### Setting the band gap of SnSeS (P3m1) by number of layers

The aim here is to find the number of layers at which SnSeS (P3m1) has a band gap of 0.52 eV, give or take 0.02 eV. Each run uses LDA in VASP. Runs can be done only at 1, 2, 3 and 5 layers, and at no other settings.

The first run, at 1 layer, gives 0.85 eV.

Run one used an extreme setting, and its value was too high. That leaves settings on one side only, and 2 layers comes next, giving 0.74 eV.

The last step went the right way but not far enough, so the next run goes further, to 5 layers. It gives 0.51 eV.

That is within tolerance of the target, so the search stops here after three runs.

Below is a summary of all runs, in the same order in which they were carried out.

```
layers  band gap (eV)
1                0.85
2                0.74
5                0.51
```